### Search among films that contain aluminium for a target electron affinity

Target: an electron affinity of 3.735 eV, within 0.040 eV. Candidates: 10 films that contain aluminium. Each is calculated with HSE06 in VASP 6.6.1, one at a time. The geometries used here come from a prior PBE relaxation.

The following table gives the band gap of every candidate. The values come from earlier calculations.

```
candidate        crystal structure    film  band gap (eV)
Al2PN(11-20)                   R3m   3.4 Å            3.6
AlGa2SbAs2(010)                 Cm   8.4 Å            1.6
AlGaSbP(11-20)                P3m1   6.2 Å            1.1
Al2AsP(11-20)                  R3m   9.9 Å            1.5
Al3As2P(11-20)                P3m1   6.0 Å            1.0
AlInSbAs(11-20)                R3m   4.4 Å            2.1
AlGa2Sb2As(010)               Imm2   8.6 Å            1.4
InAlN2(11-20)                 P3m1   8.3 Å            2.0
AlPO4(001)                    P2_1   9.0 Å            5.5
AlAs(11-20)               wurtzite  10.1 Å            2.2
```

Earlier results for films that contain aluminium show that those with a larger band gap mostly have a smaller electron affinity. This guides the choice. A first calculation on Al2AsP(11-20) gives 4.407 eV. Too high. Next is Al2PN(11-20), whose band gap is larger at 3.6 eV. The result is 2.898 eV. Linear estimate: a band gap of about 2.4 eV. Nearest candidate left: AlAs(11-20), with 2.2 eV. Result: 3.675 eV. A straight line through the last two results puts the target at a band gap of about 2.1 eV. Of those left, AlInSbAs(11-20) is nearest, with 2.1 eV. It gives 3.448 eV. AlInSbAs(11-20) did not follow the expected trend. Its result moved away from the target, so the band gap does not explain everything. The search continues. To bring the value up, a crystal with a smaller band gap is chosen. This is AlGa2SbAs2(010) (1.6 eV), which gives 3.716 eV. This crystal is the one that was looked for.